The aim of this series of runs is to find the pressure at which the volume per atom of InAuO (P-42m) reaches 19.31 Å³, within 0.20 Å³. Each run is a SevenNet-l3i5 calculation in SevenNet. Calculations in this data set can be run only at 0, 2, 4 and 6 GPa, and no intermediate settings are available.

The initial run is made at 2 GPa and gives 18.80 Å³. The value so far was too low, and since pressure lowers the volume per atom, the search moved to 0 GPa, which gave 19.72 Å³. Although the target of 19.31 Å³ lies between the results of 0 GPa and 2 GPa, which are neighbours among the available settings, neither result is within the tolerance, so no setting was found. Of the two, 0 GPa is closer, at 19.72 Å³, and a straight line through both results reaches the target near 0.9 GPa.